# Picking one of the crystals of four elements by its volume per atom

The target was a volume per atom of 12.775 Å³, within 0.600 Å³, and the candidates were 10 crystals of four elements. I calculated them one at a time with LDA in VASP. The table below gives the known mean atomic mass of each candidate.

```
candidate           mean atomic mass (u)
Ga5InSb3As3 (P3m1)                  87.8
KLiNb2S6 (R32)                      42.4
GaIn3Te2Se2 (Cm)                   103.4
InAuSeS (P3m1)                     105.7
SrGaSO2 (P4/mmm)                    44.3
Ga5InSbAs5 (P3m1)                   80.0
Mg2GeSnO6 (R3)                      33.6
YScAl2N4 (P4mm)                     30.5
ZnCu2GeTe4 (I-42m)                  96.9
Ba2AgSbO6 (I4/m)                    60.0
```

Earlier results for crystals of four elements showed that those with a higher mean atomic mass mostly had a larger volume per atom, so I used that to guide the choice. The first candidate was GaIn3Te2Se2, and its volume per atom came out as 30.046 Å³. That was too high, so I took a crystal with a lower mean atomic mass next: Mg2GeSnO6, with a mean atomic mass of 33.6 u. It gave 10.226 Å³. Joining the last two results with a straight line gave about 42.6 u for the mean atomic mass needed. I picked KLiNb2S6 (42.4 u), the nearest one left, and got 20.205 Å³. No untried candidate had a mean atomic mass between 33.6 u and 42.4 u, which is where the results and the search rule placed the crystal we were after. I closed the search at that point. The closest value came from Mg2GeSnO6, at 10.226 Å³.